At what thickness of a film with (100) faces does the surface energy of Zr2N (rutile) reach 2.622 J/m², within 0.008 J/m²? Calculations with PBEsol in the unnamed code are used to answer this. Calculations are available at the following settings only: 5.4, 8.1, 10.7 and 13.4 Å.

At 8.1 Å, the starting point, the result is 2.578 J/m². With the value too low and only one run available, the direction is unknown, and a second run at 10.7 Å returns 2.619 J/m². That result lies within the tolerance, and the search is complete.